### The strain along [110] under uniaxial stress at which AlIn2As3 (I-4m2) reaches a chosen band gap

The task was to determine the strain along [110] under uniaxial stress that brings the band gap of AlIn2As3 (I-4m2) to 0.880 eV within 0.004 eV. I used HSE06@PBE in GPAW for this. For the structures themselves, I relied on an earlier relaxation with r2SCAN. Please keep in mind that the runs are restricted to -3, -2, -1 and 0 %.

The starting point was 0 %, where the result was 0.935 eV.
With the extreme setting of the first run giving too high a result, every remaining candidate lay on a single side of it. Of these, -2 % was tried next, and the calculation returned 0.883 eV.
With this result the target is met within the tolerance, after two runs.